## Searching crystals with the wurtzite structure for a target minimum optical phonon frequency

The task is to find which of 11 crystals with the wurtzite structure has a minimum optical phonon frequency of 48.98 cm⁻¹, within 3.00 cm⁻¹. We calculate the minimum optical phonon frequency for one candidate at a time with PBE+D3(BJ) in VASP.

We start from the bulk modulus of each candidate, which earlier calculations provide. The table shows the values.

| candidate | bulk modulus (GPa) |
|---|---|
| ZnSe | 63.30 |
| InN | 128.20 |
| InSb | 41.53 |
| ZnO | 136.61 |
| AlSb | 54.43 |
| GaN | 179.78 |
| CdSe | 50.27 |
| AlAs | 73.15 |
| CdS | 59.40 |
| InP | 64.86 |
| InAs | 53.68 |

Earlier results for crystals with the wurtzite structure show that those with a higher bulk modulus mostly have a higher minimum optical phonon frequency. We use this to guide the choice. We start with ZnO, which gives 92.14 cm⁻¹. The value is above the target, so we go to a lower bulk modulus. AlAs, with 73.15 GPa, gives 67.09 cm⁻¹. Since the result is too high, the next candidate should have a lower bulk modulus. We take CdSe (50.27 GPa) and get 27.93 cm⁻¹. From a straight line through the last two results, the target should sit at a bulk modulus of about 62.57 GPa. ZnSe, with 63.30 GPa, is the nearest remaining candidate and gives 50.14 cm⁻¹. Its value is close enough to 48.98 cm⁻¹, which makes it the crystal we wanted. The search took four runs.